Biaxial strain in the (100) plane and the density of HfWMo2N4 (P2/m)

We look for the biaxial strain in the (100) plane that brings the density of HfWMo2N4 (P2/m) to 11.78 g/cm³ (tolerance 0.01 g/cm³), calculating with PBE in VASP. Settings available for runs: 0, +0.5, +1 and +1.5 %. Intermediate values are not covered.

A first run at 0 % yields 12.01 g/cm³. Stretching a crystal usually lowers its density. With the value so far too high, the search continues at +0.5 %, which yields 11.94 g/cm³. The last two runs, joined by a straight line, point to about +1.64 %. The closest setting we can use is +1.5 %, giving 11.78 g/cm³. The result lies within the tolerance, and the search ends after three runs.